Finding the share of Ge replaced by Sn that gives Ge3N4 (P6_3/m) a chosen formation energy

The aim is to find the share of Ge replaced by Sn that brings the formation energy of Ge3N4 (P6_3/m) to -0.0598 eV/atom, to within 0.0200 eV/atom. Calculations use PET-MAD-S 1.6+D3(BJ) in UPET 0.3.1. Any run has to use one of 0, 33.3, 66.7, 83.3 and 100 %.

The first run, at 0 %, gives -0.2382 eV/atom.

Because the first run already sat at one end of the range and came out too low, the search can only move to one side. With 66.7 %, the result is 0.0579 eV/atom.

Next, a linear estimate: about 40 %. The nearest available setting is 33.3 %, and it gives -0.0723 eV/atom.

The search ends at 33.3 % with -0.0723 eV/atom, after three runs.